# Strain along [100] under uniaxial stress as a control parameter for the uniaxial stress of HfTeSe (P2/m)

This section determines which strain along [100] under uniaxial stress brings the uniaxial stress of HfTeSe (P2/m) to −1.0 GPa within 0.1 GPa, using vdW-DF-cx in SIESTA. Calculations are available only at -2.4, -1.2, +1.2 and +2.4 %.

At +2.4 %, the starting point, the value is 0.9 GPa. It is known that more stretching needs more tensile stress. Given a result that is too high, the search continued with +1.2 %, which gave 0.5 GPa. A straight line through the last two runs reaches the target at about −3.3 %. The nearest available setting is −2.4 %, which gives −1.0 GPa. The result is close enough to −1.0 GPa to lie within the tolerance, so the search stops here.